Which of 11 crystals of three elements comes to a maximum zone-centre phonon frequency without LO shift of 757.3 cm⁻¹, within 20.0 cm⁻¹, was determined through successive PBE calculations in the unnamed code, one candidate per run.

Earlier calculations give the mean nearest-neighbour distance for each candidate, as shown below.

| candidate | structure | mean nearest-neighbour distance (Å) |
|---|---|---|
| CuAg3Br4 | R-3m | 2.84 |
| Na3CuI4 | P-43m | 2.83 |
| TaInS2 | P6_3/mmc | 2.59 |
| Na2CdSi | F-43m | 3.02 |
| TiZnO3 | Pna2_1 | 1.90 |
| Ag3SbS3 | R3c | 2.45 |
| NaAlO2 | R-3m | 2.06 |
| SiSn3C4 | P-43m | 2.03 |
| Ni2SeS | P-6m2 | 2.43 |
| AlIn2As3 | P3m1 | 2.57 |
| Co4RuSi10 | Immm | 2.33 |

Among crystals of three elements, a larger mean nearest-neighbour distance has in earlier results mostly gone with a lower maximum zone-centre phonon frequency without LO shift, which served as a guide in choosing the next candidate.

A calculation for Ag3SbS3, the first candidate, yields 323.4 cm⁻¹.

Too low a value calls for a smaller mean nearest-neighbour distance, so TiZnO3, with 1.90 Å, follows and gives 749.9 cm⁻¹.

Its result meets the target of 757.3 cm⁻¹ within the tolerance, which identifies it as the crystal sought.